### Choice of biaxial strain in the (001) plane for a target strain normal to the plane of Zr3Hf3O2 (C2)

The strain normal to the plane of Zr3Hf3O2 (C2) should reach -2.082 %, within 0.200 %. The biaxial strain in the (001) plane needed for this is found by SevenNet-l3i5 calculations in SevenNet 0.13.0. The available settings are limited to -2, -1, +1 and +2 %.

Starting at -1 %, the result is 1.019 %. As the value is too high and a crystal that is stretched in a plane usually gets thinner across it, the next run uses +2 %. The result is -2.023 %. This is within tolerance of the target, -2.082 %, and the search ends after two runs.